This search aimed to find the share of Se replaced by S that brings the transverse speed of sound of SrSe (rock salt) to 2.88 km/s, within 0.03 km/s. All runs used PBEsol in GPAW 26.7.0. Runs were only possible at 0, 50, 75 and 100 %.

We started at 0 %, which gave 2.51 km/s.

After the first run at the end of the range gave too low a value, the only settings left were on one side of it. We ran 50 % next. The result was 2.75 km/s.

Drawing a straight line through the last two results put the target near 77 %. The closest setting we could use was 75 %. It gave 2.88 km/s.

That result met the target of 2.88 km/s, and no further runs were made.